# Finding one of the crystals that contain aluminium with the wanted minimum direct gap

The question for this part of the work was which of 8 crystals that contain aluminium reaches a minimum direct gap of 2.990 eV, within 0.080 eV. We answered it with PBEsol calculations in CP2K, one candidate after another. Structural relaxation had already been carried out with HSE06 before these values were calculated.

Below, each candidate appears with its mean atomic mass, which was available from the outset.

| candidate | mean atomic mass (u) |
|---|---|
| SrAlGaSe4 (P4/nbm) | 71 |
| Ba2Al3InO8 (P3) | 43 |
| LuYAl2O6 (P4/mmm) | 41 |
| Ba2Al3GaO8 (P3) | 40 |
| LuAl2BiO6 (P4/mmm) | 53 |
| LaLuAl2O6 (P4/mmm) | 46 |
| ZnAl4As4Se (R3m) | 55 |
| Ba2ScAl3O8 (P3) | 38 |

Among crystals that contain aluminium, a higher mean atomic mass has generally gone together with a smaller minimum direct gap in earlier results, so the search was steered accordingly.

Our starting point was LaLuAl2O6, for which the calculation gave 3.273 eV.

The result was too high. We therefore chose a candidate with a higher mean atomic mass, ZnAl4As4Se with 55 u, and obtained 1.479 eV.

As that fell short of the target, LuAl2BiO6 followed, a crystal with a lower mean atomic mass (53 u), and it gave 2.959 eV.

That matches the target of 2.990 eV, and the search was complete.